At which shear strain between [100] and [010] does the maximum zone-centre phonon frequency without LO shift of Sc3AlN4 (C2/m) come to 650.69 cm⁻¹, within 1.00 cm⁻¹? We answer this with MACE-MPA-0 calculations in MACE 0.3.16. Calculations can be run at 0, +2.25, +4.5 and +6.75 % and at no other settings.

Starting at 0 % gives 641.75 cm⁻¹. Result of the first run: too low, at the end of the range of settings. The search therefore continues on the one remaining side, with +4.5 %, which gives 651.29 cm⁻¹. That lies within tolerance of the target of 650.69 cm⁻¹. The search ends after two runs.